We have 12 crystals of three elements and want one with a density of 14.115 g/cm³, within 0.300 g/cm³. The density is calculated for one candidate at a time, with HSEsol+SOC using the unnamed code. Each candidate's mean atomic mass is known in advance. The values are as follows.

| candidate | structure | mean atomic mass (u) |
|---|---|---|
| Sr4CaO5 | I4/m | 47.1 |
| Ta2Al3Pt | P6_3/mmc | 106.3 |
| Ni2CuSn | Pmmm | 74.9 |
| ZnGeP2 | I-42d | 50.0 |
| ScHfSn | P4/nmm | 114.1 |
| Ta2Al3Rh | P6_3/mmc | 91.0 |
| BaAsF | Cmcm | 77.1 |
| Al2CuRh3 | P4/mmm | 71.0 |
| LiInS2 | I-42d | 46.5 |
| VPdPt | Pmmm | 117.5 |
| TaMoN2 | Pmma | 76.2 |
| TaNbN2 | Pmma | 75.5 |

In earlier results for crystals of three elements, the mean atomic mass and the density have mostly risen together, so that a higher mean atomic mass usually means a higher density. We follow this pattern when choosing the next candidate.

The first candidate is Al2CuRh3, with a density of 9.284 g/cm³. As the value falls short of the target, a crystal with a higher mean atomic mass is chosen next. This is Ta2Al3Pt, at 106.3 u, and the result is 11.711 g/cm³. Below the target: a higher mean atomic mass is needed, and VPdPt, at 117.5 u, gives 14.209 g/cm³. This crystal therefore meets the target, and the search stops after three runs.